### Searching over the biaxial strain in the (0001) plane for a wanted volume per atom in Al3AsPN (P3m1)

The aim is to find the biaxial strain in the (0001) plane at which Al3AsPN (P3m1) has a volume per atom of 16.74 Å³, to within 0.03 Å³. The runs use LDA in CP2K. Keep in mind that runs are restricted to -2.4, -1.6, -0.8 and 0 %.

The search begins at 0 %, with a result of 17.13 Å³.

So far the result is too high. We know that stretching a crystal usually gives it more volume. That points to -1.6 %, which gives 16.75 Å³.

That is within the tolerance, so the search stops here.